We searched for the pressure that brings the density of Hf2N (rutile) to 14.2 g/cm³ within 0.1 g/cm³, using MACE-MPA-0 in MACE. Runs are available only at 0, 4, 8 and 16 GPa.

First result: 13.2 g/cm³, at 0 GPa. With the value too low and given that pressure raises the density, the search continues at 8 GPa: 13.7 g/cm³.

A straight line through the last two runs reaches the target near 16.0 GPa. The nearest available setting, 16 GPa, gives 14.1 g/cm³. This lies close enough to the target of 14.2 g/cm³, and the search is complete after three runs.